### Selection of a crystal by elastic constant C11 among crystals that contain oxygen

Which of 12 crystals that contain oxygen has an elastic constant C11 of 159.65 GPa within 20.00 GPa? Candidates are calculated one after the other with revPBE in SIESTA 5.4.2.

Values of formation energy for each candidate, from earlier calculations, are listed below.

| candidate | formation energy (eV/atom) |
|---|---|
| ZnO (zinc blende) | -1.42 |
| ScAlAg2O4 (P-3m1) | -1.98 |
| LaScO3 (cubic perovskite) | -3.30 |
| CaSiO3 (cubic perovskite) | -2.66 |
| ScGaO3 (cubic perovskite) | -1.49 |
| SnSiO4 (F-43m) | -1.62 |
| SiPbO3 (cubic perovskite) | -1.60 |
| ReWO6 (P4/mmm) | -1.89 |
| CrWO6 (P4/mmm) | -1.62 |
| SnSiO3 (cubic perovskite) | -1.55 |
| GeSiO3 (cubic perovskite) | -1.53 |
| LiBiO3 (R-3) | -1.00 |

Earlier results show that elastic constants C11 of crystals that contain oxygen mostly fall as their formation energies rise. The choice of candidates follows this.

First run: ReWO6, with an elastic constant C11 of 633.65 GPa.

Above target. Next is LiBiO3, with a higher formation energy (-1.00 eV/atom). Result: 139.20 GPa.

Since the value is below the target, ZnO is chosen next for its lower formation energy of -1.42 eV/atom. It yields 155.07 GPa.

The result matches the target, which identifies this crystal as the one sought and ends the search.